Searching among crystals that contain selenium for a given c-axis lattice thermal conductivity at 300 K

The goal is a c-axis lattice thermal conductivity at 300 K of 9.1 W/(m K), to within 0.4 W/(m K), among 10 crystals that contain selenium. Candidates are calculated one after another with PBEsol in VASP 6.6.1.

The transverse speed of sound of each candidate is known from earlier calculations:

```
candidate,structure,transverse speed of sound (km/s)
La2SeO2,P-3m1,2.8
Mg2Zn3SeS4,I-4m2,2.5
CsScSe2,R-3m,2.3
RbBiSe2,R-3m,1.8
MgZn2TeSe2,P3m1,2.0
BaSe3,P-42_1m,2.0
Zn3SeS2,I-4m2,2.6
Zn2TeSe,P-4m2,2.1
Li4SeS,P4/mmm,3.6
GeSe,R3m,2.4
```

Among crystals that contain selenium, a higher transverse speed of sound has mostly gone with a higher c-axis lattice thermal conductivity at 300 K in earlier results, and the search uses this.

The calculation for GeSe, the first candidate, yields 3.4 W/(m K).

Too low, so next comes a crystal with a higher transverse speed of sound: La2SeO2, at 2.8 km/s. It gives 9.2 W/(m K).

This is the crystal that was looked for. Total: two runs.